For NiPtW2 (Pmmm), we looked for the biaxial strain in the (001) plane at which the volume per atom was 14.67 Å³, give or take 0.02 Å³. We ran PBE in VASP at one setting after another. We could only run calculations at 0, +0.5, +1 and +1.5 %, so we limited the search to these settings.

The first run, at 0 %, gave 14.61 Å³.

At this point the value was too low. We knew that stretching a crystal usually gives it more volume, so we chose +0.5 % as the next setting, on the side that this pointed to. It gave 14.71 Å³. The results for 0 % and +0.5 % lay on either side of the target of 14.67 Å³, but each was outside the tolerance. Because 0 % and +0.5 % were adjacent settings, the search stopped here. The nearest result came from +0.5 %, at 14.71 Å³. Interpolating linearly, we found that the target would be met at about +0.30 %.